From 12 films with (010) faces, a crystal with an ionisation energy of 6.8 eV, within 0.1 eV, is to be found. Candidates are calculated singly with HSE06@PBE in GPAW 26.7.0. All structures had been relaxed with LDA before the values were calculated.

From previous calculations, the band gap is available for each candidate. These values are given below.

| candidate | crystal structure | film | band gap (eV) |
|---|---|---|---|
| ZrSi3O8(010) | Cmmm | 9.4 Å | 4.5 |
| Ge5Te4S(010) | Cm | 4.1 Å | 0.8 |
| ZnHg2Te2S(010) | – | 13 Å, S at the surface | 0.9 |
| ZrHfO4(010) | Pc | 10.0 Å | 5.3 |
| AlIn2As2P(010) | Cm | 8.2 Å | 1.9 |
| ZnCd2SeS2(010) | Cm | 8.0 Å | 2.8 |
| K2PtS2(010) | Immm | 6.9 Å | 2.4 |
| La2S3(010) | Pnma | 6.1 Å | 3.0 |
| GaAlAs2(010) | Cm | 9.9 Å | 2.0 |
| Si2Ge3Sn(010) | Imm2 | 18.0 Å, H-capped | 1.1 |
| GaAl3As4(010) | Cm | 8.0 Å | 2.3 |
| ZnHg2Te2Se(010) | – | 13 Å, Se at the surface | 1.1 |

Among films with (010) faces, a larger band gap has mostly been found together with a higher ionisation energy in earlier calculations, and the search is guided accordingly.

First, K2PtS2(010) is calculated. Its ionisation energy is 4.7 eV. This is too low, so a crystal with a larger band gap is taken next: ZrHfO4(010), with 5.3 eV. It gives 8.2 eV. The linear estimate based on the last two results is a band gap of 4.1 eV. ZrSi3O8(010), with 4.5 eV, is the closest candidate left, and 7.9 eV is obtained. Since the value is too high, La2S3(010) is calculated next for its smaller band gap of 3.0 eV. The result is 5.5 eV. No crystal meeting the target of 6.8 eV was found. The results and the search rule place the required band gap in the interval from 3.0 eV to 4.5 eV, and this interval is not reached by any candidate not yet computed. The result closest to it was that of ZrSi3O8(010), with 7.9 eV.